To find an electronic permittivity of 4.34 within 0.06 among 9 crystals that contain barium, candidates are calculated one at a time with r2SCAN in the unnamed code.

The band gap of each candidate, known from earlier calculations, is listed below.

| candidate | band gap (eV) |
|---|---|
| Ba2SrCaNb2O9 (P-3m1) | 3.4 |
| Ba2TaAlO6 (Fm-3m) | 4.1 |
| BaSe (rock salt) | 2.4 |
| BaLiF3 (cubic perovskite) | 7.4 |
| Ba2ZrPdO6 (Fm-3m) | 1.5 |
| BaS (rock salt) | 2.6 |
| BaWS4 (I4_1/a) | 1.8 |
| BaO (rock salt) | 2.4 |
| BaTe (rock salt) | 2.0 |

Earlier results for crystals that contain barium show that those with a larger band gap mostly have a lower electronic permittivity, which guides the choice.

We start with Ba2ZrPdO6, whose electronic permittivity comes out as 6.43.

This is too high, so a crystal with a larger band gap follows: Ba2SrCaNb2O9 (3.4 eV), which gives 4.16.

A straight line through the last two results puts the target at a band gap of about 3.2 eV. Of those left, BaS (2.6 eV) comes nearest and gives 4.38.

This result is within tolerance of the target, so this is the crystal sought.